The question is which share of C replaced by Si brings the volume per atom of CN (Pnnm) to 10.494 Å³, within 0.300 Å³. It is answered by PBEsol calculations carried out with Quantum ESPRESSO. Runs are available at 0, 25, 50, 75 and 100 % and at no intermediate or further settings.

A first run at 0 % results in 6.136 Å³. With the first run at the edge of the range giving too low a value, the search could only move in one direction. 50 % was therefore used next and gave 8.938 Å³. Drawing a straight line through the last two points puts the target near 78 %. The run at 75 %, the nearest available setting, gives 10.629 Å³. This is within the tolerance, so the search ends after three runs.

For reference, the runs described above are collected in the table below in the order in which they were made.

| share replaced (%) | volume per atom (Å³) |
|---|---|
| 0 | 6.136 |
| 50 | 8.938 |
| 75 | 10.629 |